Picking one of the crystals of three elements by its Young's modulus

We look for a crystal with a Young's modulus of 40.80 GPa, within 10.00 GPa. There are 10 crystals of three elements to choose from. Each candidate is calculated on its own, with MACE-MPA-0 in MACE. Earlier calculations give the volume per atom of each candidate. The table lists them.

| candidate | structure | volume per atom (Å³) |
|---|---|---|
| PdGeAs | half-Heusler | 18.89 |
| Al2Ni7Sn2 | P-6m2 | 13.63 |
| TaMoN2 | Pmm2 | 10.48 |
| MnIrS4 | P2_1/c | 14.45 |
| VWSi4 | I4_1/amd | 13.16 |
| Sc2AsS | R-3m | 19.18 |
| TiNbAl6 | C2/m | 15.51 |
| Au2SnBi | P-6m2 | 25.19 |
| ZrTi5O6 | P-62m | 10.62 |
| Mg2SiO4 | spinel | 9.76 |

Earlier results for crystals of three elements show a pattern. Those with a larger volume per atom mostly have a lower Young's modulus. This guides our choice.

1. We start with Mg2SiO4. Its Young's modulus comes out as 267.06 GPa.
2. The result is too high, so we go to a larger volume per atom. The next candidate is PdGeAs (volume per atom 18.89 Å³). We get 32.94 GPa.

This value is close enough to 40.80 GPa. We have found our crystal.